## Searching over the pressure for a chosen change in volume per atom of Mg3PbS4 (R3m)

Which pressure brings the change in volume per atom of Mg3PbS4 (R3m) to −6.58 %, give or take 0.20 %? The calculations below, done with r2SCAN in VASP, settle it. Settings other than 1, 2, 3 and 4 GPa could not be run, so only those values are covered.

At 1 GPa, the first calculation comes out at −1.84 %. With the first run at the end of the range already too high, the search could only move one way. Running 3 GPa gave −5.08 %. Drawing a straight line through the last two points puts the target near 3.9 GPa. At 4 GPa, the closest setting available, the result is −6.52 %. That is within tolerance of the target, so the search stops here.